Using VASP 6.6.1 with HSEsol, a series of runs for SiC (wurtzite) was made to locate the thickness of a hydrogen-capped film with (10-10) faces that gives a band gap of 3.5 eV to within 0.1 eV. Before these calculations, the structures had been relaxed with PBE. Only the settings 5.4, 8, 10.7 and 13.4 Å were accessible in the calculations.

At 8 Å, the initial value is 3.9 eV.

A second run at 5.4 Å is needed, since the first value lies above the target and says nothing about the direction. It returns 4.4 eV.

Reversing direction after the last step, the calculation at 10.7 Å gives 3.7 eV.

Since the previous step helped but fell short, 13.4 Å is tried next and gives 3.5 eV.

Since this is within the tolerance, no further runs are needed, and the search is complete after four runs.

In the table that follows, each run mentioned above appears in the order in which it was performed.

| thickness (Å) | band gap (eV) |
|---|---|
| 8 | 3.9 |
| 5.4 | 4.4 |
| 10.7 | 3.7 |
| 13.4 | 3.5 |